# Screening crystals with the wurtzite structure for a chosen band gap

Target: a band gap of 5.929 eV, with a tolerance of 0.200 eV, from a pool of 11 crystals with the wurtzite structure. We calculate candidates one by one with B3PW91 in PySCF. The crystal structures were relaxed beforehand with PBEsol, a different method from the one used here. We already have the mean atomic mass of each candidate, shown below.

```json
[
  {"candidate": "LiBr", "mean atomic mass (u)": 43},
  {"candidate": "LiCl", "mean atomic mass (u)": 21},
  {"candidate": "SiSn", "mean atomic mass (u)": 73},
  {"candidate": "InP", "mean atomic mass (u)": 73},
  {"candidate": "CdSe", "mean atomic mass (u)": 96},
  {"candidate": "CdTe", "mean atomic mass (u)": 120},
  {"candidate": "AlN", "mean atomic mass (u)": 20},
  {"candidate": "InN", "mean atomic mass (u)": 64},
  {"candidate": "ZnTe", "mean atomic mass (u)": 96},
  {"candidate": "AgCl", "mean atomic mass (u)": 72},
  {"candidate": "CuCl", "mean atomic mass (u)": 49}
]
```

We can use what is known for crystals with the wurtzite structure. In earlier results, those with a higher mean atomic mass mostly had a smaller band gap, so that is how we pick. We start with SiSn: 1.217 eV. That is too low, so the next pick has a lower mean atomic mass: AlN, at 20 u. It gives 6.055 eV. That matches the target 5.929 eV within the tolerance, so this is the crystal we wanted.